Our goal here: an in-plane stress of 0.737 GPa for AlGa5As6 (Cm), within 0.100 GPa, by choosing the right biaxial strain in the (001) plane. All runs are done with r2SCAN in VASP 6.6.1. You can pick from -1, -0.5, +0.5 and +1 %, and no other settings are possible for the runs.

The first run, at +1 %, gives 1.396 GPa.

A value that is too high has to be corrected, and because more stretching needs more tensile stress, the correction means going to +0.5 %. That run gives 0.714 GPa.

That is close enough to 0.737 GPa, and the search ends after two runs.

For the record, interpolation between runs gives about +0.517 % for exactly 0.737 GPa.